**In search of the right biaxial strain in the (110) plane: the in-plane stress of HfC (rock salt)**

Calculations with PBEsol, performed in VASP, are used to locate the biaxial strain in the (110) plane at which HfC (rock salt) has an in-plane stress of -3.1 GPa, within 0.6 GPa. Calculations are available only at the following settings: -1, -0.5, +0.5 and +1 %.

An initial run is made at +1 %, and it gives 5.4 GPa. It is well established that more stretching needs more tensile stress. As the current result was too high, the setting -0.5 % was the sensible next choice, and it returned -2.8 GPa. The result falls within the tolerance, which concludes the search.